# Selecting one of the crystals that contain silicon by volume per atom

This section records a search among 12 crystals that contain silicon for one with a volume per atom of 14.352 Å³, within 0.200 Å³. Each candidate was calculated in turn with MACE-MPA-0 in MACE.

The mean atomic mass of each candidate is already known and is listed below.

| candidate | structure | mean atomic mass (u) |
|---|---|---|
| CoSi | P6/mmm | 43.5 |
| HfSiO4 | P-4m2 | 45.1 |
| HfSi2Ge3Sn2O16 | Pmm2 | 39.4 |
| Co2NiRuSi8 | Pmmm | 41.9 |
| HfSi2SnO8 | I-4m2 | 40.1 |
| MgSiN2 | P3m1 | 20.1 |
| Pt3IrSi4 | I4mm | 111.2 |
| Sc2Ga2SiO8 | C2/m | 29.6 |
| MoSiGe | P3_212 | 65.6 |
| ZrSi2GeO8 | P2/m | 29.0 |
| Co4NiSi10 | R-3m | 38.4 |
| TaSiC2 | R3m | 58.3 |

For crystals that contain silicon, earlier results indicate that a higher mean atomic mass mostly goes with a larger volume per atom, and I chose the candidates with this in mind.

1. My first calculation was for MgSiN2. The result is 11.033 Å³.
2. That is too low, so I turned next to a crystal with a higher mean atomic mass: MoSiGe, whose mean atomic mass is 65.6 u. It gives 14.393 Å³.

This is the crystal sought, with a value that matches 14.352 Å³ within the tolerance.